Search over 14 point defects in crystals that contain niobium for a change in volume per atom of 2.326 %, within 0.200 %. Method: LDA. Program: SIESTA 5.4.2. One candidate per run.

The distance to the site's neighbours of each candidate is known from earlier calculations. The table lists them.

| candidate | crystal structure | defect | mean distance to neighbours (Å) |
|---|---|---|---|
| NbSnS2 | P6_3/mmc | 6.25% O | 2.08 |
| NbWSe4 | P-6m2 | In-doped, cell of 24 atoms | 2.69 |
| Ta2NbN3 | P-62c | 25% V | 2.10 |
| Ti4NbN5 | Immm | 10% O | 2.20 |
| TaNb4N5 | Amm2 | 20% C | 2.21 |
| TiNbSbO6 | P-1 | 4.17% N | 2.04 |
| NbC | rock salt | 25% Sn | 2.26 |
| NbW3SeS7 | P3m1 | 4.76% Sb | 2.79 |
| NbWSe2S2 | P-6m2 | 25% Br | 2.61 |
| ScNbSe2S2 | P3m1 | 12.5% Cl | 2.56 |
| ZrTi3Nb2N6 | P4/mmm | 16.7% C | 2.14 |
| NbInTe2Se2 | P2/m | 25% I | 2.98 |
| Ta4NbC5 | R-3m | 25% W | 2.18 |
| NbSi3C4 | P3m1 | 6.25% N | 1.94 |

The choice follows a trend seen in earlier results for point defects in crystals that contain niobium. There, a larger distance to the site's neighbours mostly means a larger change in volume per atom.

The first candidate is TaNb4N5 with 20% C. Its change in volume per atom is 1.023 %. This is too low. The next candidate is ScNbSe2S2 with 12.5% Cl, whose distance to the site's neighbours is larger, at 2.56 Å. It gives -0.063 %. The result for ScNbSe2S2 with 12.5% Cl moved away from the target, against the rule of thumb. So the distance to the site's neighbours is not all that counts. The search goes on. With the result below the target, I go to a larger distance to the site's neighbours and calculate NbInTe2Se2 with 25% I (2.98 Å). It gives 2.197 %. This is the crystal searched for. The search ends.